Among 10 films with (110) faces, we look for an ionisation energy of 4.972 eV, within 0.040 eV. Calculations with PBE+D3 in GPAW handle one candidate at a time. These calculations start from structures relaxed with PBE. For each candidate, the band gap comes from earlier calculations. They are listed below.

```
candidate	crystal structure	film	band gap (eV)
MgO(110)	rock salt	6.0 Å	1.980
InAs(110)	zinc blende	13.1 Å	0.546
GaP(110)	zinc blende	9.7 Å	1.060
GaSb(110)	zinc blende	13.2 Å	0.418
GaAs(110)	–	10 Å, As at the surface	0.876
CsKTe3(110)	Cmc2_1	20.8 Å	0.574
Ga5Sb2As3(110)	–	10 Å, Sb at the surface	0.379
SnS2(110)	I-42d	10.8 Å	1.539
InCuSe2(110)	I-42d	6.2 Å	0.869
CdTe(110)	zinc blende	14.0 Å	1.152
```

Earlier results for films with (110) faces show a pattern. Those with a larger band gap mostly have a higher ionisation energy. That helps steer the search. Starting with CsKTe3(110), we get 4.291 eV. This is below the target. A candidate with a larger band gap should help, and CdTe(110) has one, at 1.152 eV. Its result is 5.293 eV. A straight line through the last two results puts the target at a band gap of about 0.967 eV. Of the candidates left, GaAs(110) comes nearest, at 0.876 eV. It gives 4.963 eV. This crystal is the one the search was looking for.